Search over biaxial strain in the (0001) plane for a target volume per atom in ZnCdO2 (P3m1)

The following runs, performed with r2SCAN in VASP, seek the biaxial strain in the (0001) plane that brings the volume per atom of ZnCdO2 (P3m1) to 13.92 Å³, with a tolerance of 0.01 Å³. Calculations are available only at the following settings: -1.5, -1, -0.5 and 0 %.

At 0 %, the initial calculation yields 14.06 Å³.

So far the result is too high. It is known that stretching a crystal usually gives it more volume. The search therefore moves to -1 %, which yields 13.92 Å³. This value meets the target of 13.92 Å³ within the tolerance, which concludes the search.